# Finding the biaxial strain in the (010) plane that gives TaNbIn2O8 (P2) the wanted density

For TaNbIn2O8 (P2), I searched for the biaxial strain in the (010) plane that gives a density of 7.142 g/cm³, within 0.010 g/cm³. The runs used PBEsol in the unnamed plane-wave code. The settings available to me are -1.5, -0.75, 0, +0.75 and +1.5 %, and nothing in between.

Starting at 0 %, I got 7.247 g/cm³. The current value is too high. The relevant fact here is that stretching a crystal usually lowers its density. Following it, the next setting is +0.75 %. That run gives 7.196 g/cm³.

Drawing a straight line through the last two points puts the target near +1.54 %. The nearest setting I can use is +1.5 %. It gives 7.144 g/cm³. This is close enough to 7.142 g/cm³. The search ends after three runs.